Target: a volume per atom of 14.3 Å³ for Ba2NbBiO6 (P4/mmm), within 0.1 Å³. I vary the pressure and calculate with LDA, using VASP 6.6.1. My choice is limited to 0, 4, 8, 12 and 16 GPa.

First run, at 0 GPa: 15.5 Å³. The value so far is too high. Since pressure lowers the volume per atom, I moved to 8 GPa, which gave 14.7 Å³. From a straight line through the last two runs: about 12.0 GPa. Next run at 12 GPa, the closest I can use. Result: 14.4 Å³. This result is within the tolerance, so no further runs are needed.